### TaNbN2 (P-6m2): adjusting the pressure to match a given lattice parameter a

Let us find the pressure at which TaNbN2 (P-6m2) reaches a lattice parameter a of 2.920 Å, to within 0.002 Å. We try settings one at a time, calculating each with Quantum ESPRESSO 7.5 at the PBEsol level. Keep in mind that results can be obtained for 0, 3, 6 and 12 GPa only, so those are the settings we can check.

Our first try is at 0 GPa, and it comes out at 2.951 Å. So far the result is too high. Here it helps that pressure usually shortens the lattice parameters. Following that, we move to 3 GPa, which gives 2.943 Å. A straight line through the last two runs reaches the target at about 11.6 GPa. The nearest available setting is 12 GPa, and it gives 2.920 Å. That is within the tolerance of the target, so no further runs are needed.